The target is a minimum direct gap of 2.70 eV for BaTiO3 (R3m), with a tolerance of 0.02 eV. The strain along [0001] under uniaxial stress is varied between runs, each calculated with PW91 in VASP 6.6.1. At settings other than -4.5, -3, -1.5 and 0 %, no runs could be done.

The first run, at -4.5 %, gives 2.58 eV.

The first run was made at one end of the available range of settings, and its value was too low. Only settings on one side therefore remain, and the next run, at -1.5 %, gives 2.88 eV.

A straight line fitted through the two latest points meets the target near -3.3 %. The closest setting available, -3 %, yields 2.70 eV.

The deviation from the target is now within the tolerance, and the search is concluded.